Which of the crystals that contain selenium has the desired band gap?

Which of 11 crystals that contain selenium has a band gap of 1.65 eV, within 0.09 eV? The band gap is calculated with PBE0@PBE in GPAW, one candidate at a time. The crystal structures used here had previously been relaxed with PBEsol.

Each candidate's mean atomic mass is known from the outset and appears in the table below.

```
candidate             mean atomic mass (u)
SrLi4Se2I2 (P4/mmm)                   58.6
Zn4Te2SeS (Pm)                        78.5
GaAsP2Se6 (P2_1)                      68.0
ZnSe (P6_3mc)                         72.2
Mg4Te2SeS (Aem2)                      57.9
In2Se3 (Imm2)                         93.3
MgZnCd2TeSe3 (P1)                     84.9
KLiH2Se2 (P-4m2)                      34.3
MgSe (zinc blende)                    51.6
Rb2Se (antifluorite)                  83.3
Zn6Te4SeS (P-4m2)                     84.5
```

In crystals that contain selenium, as earlier calculations show, a higher mean atomic mass mostly coincides with a smaller band gap. The search takes this tendency as its guide.

1. The first calculation, for Zn6Te4SeS, yields 2.71 eV.
2. With the value above the target, In2Se3 is chosen for its higher mean atomic mass of 93.3 u. Its result is 1.70 eV.

This is the crystal the search was meant to find, and it took two runs to reach it.